The goal is a crystal with a Young's modulus of 332.2 GPa. A deviation of up to 5.0 GPa is accepted. There are 14 crystals of space group R3c that contain oxygen to choose from. We calculate them one by one with MACE-MPA-0 in MACE.

Earlier calculations provide the volume per atom for each candidate, as listed in the table.

| candidate | volume per atom (Å³) |
|---|---|
| GdGaO3 | 11.7 |
| MgHfO3 | 11.7 |
| LiTaO3 | 10.9 |
| MnGeO3 | 10.6 |
| VGaO3 | 10.4 |
| TiAlO3 | 9.6 |
| ScGaO3 | 11.0 |
| CrFeO3 | 10.5 |
| ZrMnO3 | 13.1 |
| CuSnO3 | 11.5 |
| MgSiO3 | 8.7 |
| ScFeO3 | 11.3 |
| GaInO3 | 11.4 |
| Ag3AsO3 | 14.7 |

For crystals of space group R3c that contain oxygen, a larger volume per atom mostly goes with a lower Young's modulus. The search uses this trend to pick candidates.

CuSnO3 is calculated first. It gives 104.8 GPa. This is too low. So a crystal with a smaller volume per atom is next: MgSiO3, with a volume per atom of 8.7 Å³. It gives 332.7 GPa. This meets the target of 332.2 GPa, so the search ends here.